### Looking among crystals of space group P2/m that contain oxygen for a given maximum atomic spin moment

I look among 13 crystals of space group P2/m that contain oxygen for one with a maximum atomic spin moment of 1.34 μB, to within 0.10 μB. Each candidate is calculated in turn with PBEsol in VASP. I collect the mean nearest-neighbour distance of each candidate from earlier calculations in the table below.

```json
[
  {"candidate": "TiV3O8", "mean nearest-neighbour distance (Å)": 1.9027},
  {"candidate": "SrFeAgO3", "mean nearest-neighbour distance (Å)": 1.9818},
  {"candidate": "MnNiPd2O4", "mean nearest-neighbour distance (Å)": 1.9351},
  {"candidate": "Cr3MoO8", "mean nearest-neighbour distance (Å)": 1.8914},
  {"candidate": "TaFeS2O2", "mean nearest-neighbour distance (Å)": 2.1071},
  {"candidate": "Cd2FeAgO4", "mean nearest-neighbour distance (Å)": 2.1062},
  {"candidate": "TiTaV2O8", "mean nearest-neighbour distance (Å)": 1.9347},
  {"candidate": "CoCuPd2O4", "mean nearest-neighbour distance (Å)": 1.9129},
  {"candidate": "HfTiW2O8", "mean nearest-neighbour distance (Å)": 1.9856},
  {"candidate": "TaFeSe2O2", "mean nearest-neighbour distance (Å)": 2.1665},
  {"candidate": "HfV3O8", "mean nearest-neighbour distance (Å)": 1.9165},
  {"candidate": "NbV3O8", "mean nearest-neighbour distance (Å)": 1.9104},
  {"candidate": "HfNb2VO8", "mean nearest-neighbour distance (Å)": 1.9898}
]
```

In earlier results for crystals of space group P2/m that contain oxygen, mean nearest-neighbour distances and maximum atomic spin moments mostly rise together, a larger mean nearest-neighbour distance with a larger maximum atomic spin moment. That guides which candidate I try.

1. I start with HfNb2VO8: 1.87 μB.
2. That is above the target. I move to a smaller mean nearest-neighbour distance and take TiTaV2O8 (1.9347 Å), which gives 1.32 μB.

This is the crystal sought. Search finished after two runs.